Calculations with GPAW 26.7.0 at the PBEsol level are employed to determine the strain along [110] under uniaxial stress at which the mean nearest-neighbour distance of Si (diamond) equals 2.3367 Å within 0.0010 Å. Only the settings -2.4, -1.2, 0, +1.2 and +2.4 % are accessible to the calculations, which restricts the comparison to these points.

Starting at +2.4 %, one obtains 2.3567 Å.

The result so far was too high, and since stretching a crystal usually moves its atoms apart, the next run used +1.2 %, which gave 2.3563 Å.

Moving in the right direction without yet reaching the target, the search proceeds to 0 %, where the result is 2.3558 Å.

The last step went in the right direction but not far enough, so the next run is made further on, at -1.2 %, giving 2.3461 Å.

A linear estimate based on the two latest runs gives roughly -2.4 %, and the calculation at the closest available setting, -2.4 %, returns 2.3367 Å.

This value is within the tolerance of the target, so no further runs were needed, and the search was complete after five runs.